# Biaxial strain in the (001) plane needed to reach a target minimum direct gap in Si2GeN4 (Cc)

The task is to find the biaxial strain in the (001) plane at which Si2GeN4 (Cc) has a minimum direct gap of 4.98 eV, to within 0.01 eV. The calculations use HSE06@PBE in GPAW. All structures were first relaxed with PBE. Only then were the listed properties calculated, with a different method. The runs were limited to -3, -2, -1 and 0 %, and any answer has to be chosen from among these settings.

The first run, at -2 %, gives 5.03 eV.

This is too high, and with only one run it is not yet clear which way to go. A second run is therefore made at -1 %, giving 4.98 eV.

The value is within the tolerance, which completes the search after two runs.